Which biaxial strain in the (0001) plane gives Ge3Sn3N8 (P-6) the wanted minimum direct gap

The aim is the biaxial strain in the (0001) plane at which the minimum direct gap of Ge3Sn3N8 (P-6) comes to 0.45 eV, within 0.04 eV. The runs use PBE in CP2K. No setting other than 0, +1, +2 and +3 % can be run.

Starting at 0 %, the value is 0.66 eV. Starting from an end of the range gave a value that was too high. All remaining settings lie on one side, and +1 % is next. The result is 0.52 eV.

The direction was right, the step too small. At +2 %, further along, the value is 0.34 eV. Between +1 % and +2 % the result crosses 0.45 eV, yet neither setting falls within tolerance. The nearer of the two is +1 %, giving 0.52 eV. Interpolating linearly between them gives about +1.4 % for the target.

The table gives every run from this text, in order of execution.

```
strain (%)	minimum direct gap (eV)
0	0.66
1	0.52
2	0.34
```